**Tuning the strain normal to the plane of TaNb5N6 (P-62m) by biaxial strain in the (0001) plane**

We search for the biaxial strain in the (0001) plane at which the strain normal to the plane of TaNb5N6 (P-62m) reaches 1.765 % within 0.200 %, computing each run with CHGNet 0.3.0 in the chgnet package. The setup permits runs at -1.6, -0.8, +0.8 and +1.6 %. No intermediate or further settings enter the calculation.

At +1.6 %, the first calculation yields -2.448 %. The current value is too low. Since a crystal that is stretched in a plane usually gets thinner across it, the search moves to -0.8 %, which gives 1.211 %.

The last step goes the right way but not far enough, so we continue to -1.6 %. It gives 2.280 %. Neither -1.6 % nor -0.8 % gives a result within the tolerance, although the target of 1.765 % lies between them and no setting exists in between. The closer of the two is -1.6 % with 2.280 %. Drawing a straight line between both results, we estimate -1.21 %.

We collect every run from the steps above in the following table, in the order of execution.

```
strain (%),normal strain (%)
1.6,-2.448
-0.8,1.211
-1.6,2.280
```